## Adjusting the in-plane stress of Si7C3 (R3m) by varying the biaxial strain in the (0001) plane

The question here is which biaxial strain in the (0001) plane gives Si7C3 (R3m) an in-plane stress of 2.542 GPa, to within 0.200 GPa. Calculations with PET-OMAD-S, run in UPET 0.3.1, are used to answer it. We can perform runs at -1.5, -0.75, +0.75 and +1.5 %, but at no other settings.

The first run, at +0.75 %, gives 1.076 GPa. The value so far is too low. Since more stretching needs more tensile stress, the next run moves to +1.5 %, which gives 2.447 GPa. This value satisfies the tolerance, so the protocol stops at this point.